Finding the biaxial strain in the (001) plane that gives La2Ti2O7 (Cmc2_1) the right effective electron mass

To settle which biaxial strain in the (001) plane yields an effective electron mass of 1.650 mₑ for La2Ti2O7 (Cmc2_1), within 0.020 mₑ, a series of rev-vdW-DF2 calculations was run in CP2K 2026.2. Runs are available at -2.25, -1.5, -0.75 and 0 % and at no other settings.

At 0 %, the opening run comes out at 1.601 mₑ.

Since the opening run was already at an extreme setting and fell short, the search could only move in one direction from there. It turned next to -1.5 %, which yields 1.730 mₑ.

Fitting a straight line to the last two points puts the target near -0.57 %. At -0.75 %, the nearest setting available, the result is 1.684 mₑ.

The search closes without a match. The target of 1.650 mₑ lies between the results for -0.75 % and 0 %, two adjacent settings, but both miss by more than the tolerance allows. Of the pair, -0.75 % comes nearest with 1.684 mₑ. Interpolating linearly between them puts the target at about -0.44 %.